**Searching crystals with the half-Heusler structure for a set minimum optical phonon frequency**

Among 16 crystals with the half-Heusler structure, the aim was a minimum optical phonon frequency of 95 cm⁻¹ to within 4 cm⁻¹. Each candidate was calculated in turn with PET-OMat-S in UPET 0.3.1. From earlier calculations, the candidates had the following values of bulk modulus:

| candidate | bulk modulus (GPa) |
|---|---|
| ScPtSb | 108.43 |
| LuPdSb | 91.88 |
| HfGaAu | 123.51 |
| BaSrGe | 22.95 |
| GaInPt | 85.10 |
| CuAgPt | 118.46 |
| VFeP | 205.39 |
| MgAgSn | 53.13 |
| ZrGaAu | 120.26 |
| LiCeBi | 46.84 |
| ThPtSn | 110.62 |
| NbInPt | 145.88 |
| TaTlPt | 145.83 |
| ZrCoAs | 133.04 |
| TiGaAu | 116.42 |
| AlInPt | 108.15 |

In earlier results for crystals with the half-Heusler structure, the minimum optical phonon frequency was mostly higher when the bulk modulus was higher. The candidates were chosen with this in mind.

For the first candidate, TaTlPt, the minimum optical phonon frequency came out as 128 cm⁻¹. This was too high, so the next candidate had a lower bulk modulus: CuAgPt, at 118.46 GPa. It gave 130 cm⁻¹. For CuAgPt, the value went the wrong way, which showed that the bulk modulus was not the only factor. We carried on. Since the result was too high, we chose LuPdSb, with a lower bulk modulus of 91.88 GPa. It gave 134 cm⁻¹. The step to LuPdSb led away from the target, against expectation, so the bulk modulus did not tell the whole story. The search continued. To bring the value down, we picked MgAgSn, with a lower bulk modulus of 53.13 GPa, and obtained 127 cm⁻¹. To bring the value down, we picked BaSrGe, with a lower bulk modulus of 22.95 GPa, and obtained 93 cm⁻¹. It met the target of 95 cm⁻¹, so no further crystals were examined.